# The biaxial strain in the (001) plane at which SiO2 (C2/c) reaches the wanted band gap

In this part we want to find the biaxial strain in the (001) plane at which the band gap of SiO2 (C2/c) reaches 5.677 eV, within 0.010 eV. To answer this we ran calculations with PBEsol in VASP. The calculations could be done at -4.5, -3, -1.5 and 0 % only.

We started at 0 % and got 5.563 eV. The value from the first run, at the extreme setting, was too low. With only one direction left to go, we moved on to -3 %. This run gave 5.747 eV. Drawing a straight line through the last two results puts the target near -1.9 %, so we ran the closest available setting, -1.5 %, and got 5.671 eV. That is within the tolerance, so the search stops here.